The question is which of 12 crystals of four elements has a formation energy of -0.5479 eV/atom, within 0.1000 eV/atom. The formation energy is calculated for one candidate at a time with SevenNet-0 in SevenNet.

For each candidate, the mean nearest-neighbour distance has already been calculated. The values are as follows.

```
candidate     structure  mean nearest-neighbour distance (Å)
La2ScInO6        P2_1/c                                 2.19
Mg2Hg2Te3Se          Pm                                 2.74
LiYZn4Ge4          P4mm                                 2.61
BaCaTi2O6         I-42m                                 2.12
Ba3Zr2NbO9       P4/mmm                                 2.27
Sr2ZrRuO6          I4/m                                 2.15
GaAgSeS      I2_12_12_1                                 2.43
GaInTeSe           Fmmm                                 2.74
HfTaIn2Si2        P-3m1                                 2.80
GeSnPb6C6           R3m                                 2.33
Ca2TaSnO6        P4/mmm                                 2.19
LiLaSn2O6         I-42m                                 2.15
```

In earlier results for crystals of four elements, the formation energies and mean nearest-neighbour distances mostly rise together: a larger mean nearest-neighbour distance goes with a higher formation energy. The search draws on this.

The first calculation concerns BaCaTi2O6. Its formation energy comes out at -3.1141 eV/atom.

The result lies below the target. Moving to a larger mean nearest-neighbour distance, the next candidate is LiYZn4Ge4 (2.61 Å), which gives -0.2341 eV/atom.

Since the value exceeds the target, the next candidate should have a smaller mean nearest-neighbour distance. The calculation for GaAgSeS, whose mean nearest-neighbour distance is 2.43 Å, gives -0.4839 eV/atom.

This crystal is therefore the one sought, and the search ends here.